Target volume per atom for In2O3 (R-3c): search over biaxial strain in the (0001) plane

Goal: a volume per atom of 13.29 Å³ for In2O3 (R-3c), within 0.03 Å³, by varying the biaxial strain in the (0001) plane. All runs use LAK in VASP 6.6.1. Calculations can be run at 0, +1.2, +2.4 and +3.6 % and at no other settings.

The first run, at 0 %, gives 13.15 Å³.

It is known that stretching a crystal usually gives it more volume. As the value so far is too low, +1.2 % is chosen next and yields 13.30 Å³.

That is close enough to 13.29 Å³, and no further runs are made.

By interpolation, the setting for exactly 13.29 Å³ is about +1.12 %.